The task was to find the pressure at which the product of resistivity and mean free path of Nb (bcc) reached 3.708 ×10⁻¹⁶ Ω m², within 0.020 ×10⁻¹⁶ Ω m². This was answered with calculations using r2SCAN in the unnamed plane-wave code. Only the settings 0, 5, 10, 15 and 20 GPa were accessible to the calculations.

The search began with a run at 0 GPa and a result of 3.958 ×10⁻¹⁶ Ω m². The first result, obtained at the end of the available range, was too high. Only one direction was left to search, and 5 GPa was tried next. It gave 3.879 ×10⁻¹⁶ Ω m².

A straight line through the last two runs reached the target at about 15.8 GPa. The nearest available setting was 15 GPa, which gave 3.712 ×10⁻¹⁶ Ω m². The value fell within the tolerance around the target of 3.708 ×10⁻¹⁶ Ω m², which ended the search.